**Finding the biaxial strain in the (001) plane that gives CaLi2GeO4 (I-42m) a chosen minimum direct gap**

The goal here is to find the biaxial strain in the (001) plane at which CaLi2GeO4 (I-42m) has a minimum direct gap of 6.728 eV, within 0.006 eV. We answer this with G0W0@PBE, using VASP. The crystal structures were relaxed beforehand with PBEsol, a different method from the one used for these calculations. Keep in mind that the settings are fixed in advance. Only -1.5, -1, -0.5 and 0 % can be used.

At 0 %, the first run gives a value of 6.714 eV.

The first run used a setting at one end of the range, and its value came out too low. Only settings on one side remain, so the next run uses -0.5 %. It gives 6.744 eV. Since -0.5 % and 0 % are neighbours and their results bracket 6.728 eV without either being close enough, no setting satisfies the tolerance. We report 0 % as the closest, with 6.714 eV, and note that linear interpolation gives about -0.23 % for the target.